The task is to locate the biaxial strain in the (001) plane for which the mean nearest-neighbour distance of NbC (rock salt) equals 2.206 Å, with a tolerance of 0.003 Å. All runs use PBEsol in VASP 6.6.1. Calculations are available only at -2.4, -1.6, -0.8 and 0 %, so the question can be answered only for these settings.

A first calculation is made at 0 % and gives 2.224 Å.

Given that stretching a crystal usually moves its atoms apart, and that the present value is too high, the setting −1.6 % follows. Its result is 2.188 Å.

The last two runs, joined by a straight line, point to roughly −0.80 %. Since −0.8 % is the nearest setting available, it is calculated next and gives 2.206 Å.

Since the target of 2.206 Å is met within the tolerance, the search stops here.